Which biaxial strain in the (001) plane gives GaInAs2 (P-4m2) a mean nearest-neighbour distance of 2.523 Å, within 0.001 Å? To find out, we ran r2SCAN calculations in VASP at several settings. Only the settings -1, -0.5, 0, +0.5 and +1 % were available for the runs.

We begin at 0 %, which yields 2.518 Å. With the value too low, the choice of the next setting follows from the fact that stretching a crystal usually moves its atoms apart. Accordingly, +0.5 % is tried next, and it yields 2.523 Å. Since this matches the target of 2.523 Å within the tolerance, no further runs are needed.